**Matching the band gap to a target across crystals that contain gallium**

Which of 10 crystals that contain gallium has a band gap of 1.62 eV, within 0.06 eV? The band gap is calculated with rev-vdW-DF2 in CP2K 2026.2, one candidate at a time. Previous calculations provide the formation energy for each candidate, shown in the table.

| candidate | formation energy (eV/atom) |
|---|---|
| Ga2AsBr (Pmn2_1) | -0.331 |
| Ga3GeSbSe7 (P3m1) | -0.367 |
| GaInSbN (Pmm2) | 0.087 |
| Ga3SbAs2 (Imm2) | -0.234 |
| YGaN2 (R-3m) | -0.975 |
| Nb3Al2GaN8 (Pm) | -0.934 |
| GaIn2 (P-62m) | 0.029 |
| YGa2N3 (Immm) | -0.680 |
| AlGaBN3 (P3m1) | -0.454 |
| Ca2GaIn (Amm2) | -0.484 |

Earlier results for crystals that contain gallium show that those with a higher formation energy mostly have a smaller band gap. This guides the choice of candidates.

1. The calculation for Ca2GaIn, the first candidate, yields 0.00 eV.
2. The value falls short of the target, so the next candidate has a lower formation energy. Nb3Al2GaN8, at -0.934 eV/atom, gives 1.61 eV.

This is the crystal that was looked for. Total: two runs.